# Target mean nearest-neighbour distance in crystals of space group P4/mmm

The task is to find, among 11 crystals of space group P4/mmm, one with a mean nearest-neighbour distance of 2.604 Å, within 0.030 Å. Candidates are calculated one by one with PET-OMat-S in UPET 0.3.1. Already known for all candidates is the mean atomic mass, listed here:

```
candidate   mean atomic mass (u)
Ba2VSbO6                      54
Cu7Ir                         80
Al2Co3Mo                      54
BaSrZrHfO6                    59
TiRu2Mo                       86
YSn2Pb                       133
TaAlCu2                       84
GaSnTe2                      111
Al2Mo                         50
Ba2YNbO6                      55
ZnCdO2                        52
```

Among crystals of space group P4/mmm, those with a higher mean atomic mass mostly have a larger mean nearest-neighbour distance. We use this trend to choose the next candidate.

First comes ZnCdO2. The calculated mean nearest-neighbour distance is 2.291 Å. Since the result is too low, the next choice is Cu7Ir, with a higher mean atomic mass of 80 u. The calculation gives 2.561 Å. A linear estimate from the last two results points to a mean atomic mass of about 84 u. The closest candidate left is TaAlCu2, with 84 u. Its result is 2.594 Å. This crystal meets the target. No further candidates are needed.